**Finding a crystal with a wanted volume per atom among crystals that contain lanthanum**

Among 13 crystals that contain lanthanum, which has a volume per atom of 32.035 Å³? We accept a deviation of 0.500 Å³. The volume per atom comes from PBEsol calculations in VASP, one candidate at a time.

The candidates and their known mean atomic mass are as follows.

```
candidate    structure  mean atomic mass (u)
La2AlCu3O6        C2/m                 49.29
La4LuYO9            Cm                 64.23
La3Mg       Cu3Au type                110.26
Li3La2Ag          R-3m                 67.75
LiLa4GaO8         C2/m                 54.31
LaLuO3          I4/mcm                 72.38
LaNi2Si2        I4/mmm                 62.49
La6ZnAlC2       P4/mmm                 94.98
LaTiGe          P4/nmm                 86.47
Ba2LaCo3O7        Pmmm                 54.03
Na2LaNdO4        I-4m2                 49.14
LaYGe4          P6/mmm                 86.39
La2TiCuSe6       Fm-3m                 86.31
```

Earlier results for crystals that contain lanthanum link the two properties: a higher mean atomic mass usually means a larger volume per atom. We use this to choose.

We start with Na2LaNdO4, which gives 15.454 Å³. This lies below the target. We move to a higher mean atomic mass and pick La6ZnAlC2 (94.98 u). It gives 26.860 Å³. Since the value is too low, the next candidate has a higher mean atomic mass. That is La3Mg, with 110.26 u. Its result is 31.706 Å³. The target was 32.035 Å³, and this crystal meets it. We stop after three runs.